**Tuning the mean nearest-neighbour distance of Zr2Nb3C2N3 (Cm) by strain along [100] under uniaxial stress**

At which strain along [100] under uniaxial stress does the mean nearest-neighbour distance of Zr2Nb3C2N3 (Cm) come to 2.2001 Å, within 0.0005 Å? Calculations with PET-OMAD-S in UPET 0.3.1 are used to answer this. Only the following settings can be computed: 0, +1.5, +3 and +4.5 %.

A first run at 0 % yields 2.1964 Å. The last result is too low. Given that stretching a crystal usually moves its atoms apart, the search moves to +1.5 %. This setting yields 2.2001 Å. With this result the target of 2.2001 Å is met within the tolerance, after two runs in total.